Question: at which biaxial strain in the (0001) plane does the mean nearest-neighbour distance of Sc2Ge2Te5 (P-3m1) reach 2.9257 Å, within 0.0010 Å? Calculations with rev-vdW-DF2 in Quantum ESPRESSO 7.5 answer it. Runs are possible only at -1, 0, +1 and +2 %.

A first run at 0 % yields 2.9152 Å.

The value so far is too low. Since stretching a crystal usually moves its atoms apart, the next run uses +1 %, which gives 2.9255 Å. With this result inside the tolerance, the search is complete.